We search 14 films with (10-10) faces for a surface energy of 0.922 J/m² within 0.040 J/m², computing one candidate at a time with r2SCAN in GPAW. We start from known values. The next table gives the mean nearest-neighbour distance of each candidate from earlier work.

| candidate | crystal structure | film | mean nearest-neighbour distance (Å) |
|---|---|---|---|
| CdS(10-10) | NiAs type | 13.2 Å | 2.6945 |
| GaAs(10-10) | wurtzite | 3.4 Å | 2.4072 |
| SiO2(10-10) | R32 | 4.6 Å | 1.6095 |
| NiSe(10-10) | NiAs type | 6.3 Å | 2.4285 |
| AlP(10-10) | wurtzite | 6.7 Å | 2.2982 |
| ZnSe(10-10) | wurtzite | 3.5 Å | 2.3658 |
| ZnO(10-10) | wurtzite | 8.5 Å | 1.8976 |
| HfGeO4(10-10) | P6_3mc | 5.2 Å | 1.7740 |
| BeS(10-10) | wurtzite | 17.7 Å | 2.0770 |
| AlAs(10-10) | wurtzite | 13.9 Å | 2.4266 |
| Al(10-10) | hcp | 9.8 Å | 2.7958 |
| MgS(10-10) | wurtzite | 10.5 Å | 2.3887 |
| InN(10-10) | wurtzite | 12.2 Å | 2.1088 |
| MgTe(10-10) | wurtzite | 15.8 Å | 2.7561 |

The choice follows a trend from earlier results for films with (10-10) faces. Where the mean nearest-neighbour distance is larger, the surface energy is mostly lower.

The search begins with SiO2(10-10). The calculation yields a surface energy of 1.168 J/m². The value is too high. Next is ZnO(10-10), whose mean nearest-neighbour distance of 1.8976 Å is larger, and the result is 1.099 J/m². A linear estimate from the last two results points to a mean nearest-neighbour distance near 2.6366 Å. The closest remaining candidate is CdS(10-10) (2.6945 Å), which yields 0.592 J/m². The last two points suggest, on a straight line, a mean nearest-neighbour distance of roughly 2.1758 Å. Among the remaining crystals InN(10-10) is closest, at 2.1088 Å. Its result is 1.445 J/m². A straight line through the last two results puts the target at a mean nearest-neighbour distance of about 2.4679 Å. Of the candidates left, NiSe(10-10) comes nearest with 2.4285 Å, and it gives 0.457 J/m². Joining the last two results by a straight line, you expect the target at a mean nearest-neighbour distance of about 2.2780 Å. You pick AlP(10-10), at 2.2982 Å, and get 0.890 J/m². That matches the target of 0.922 J/m², and the search ends after six runs.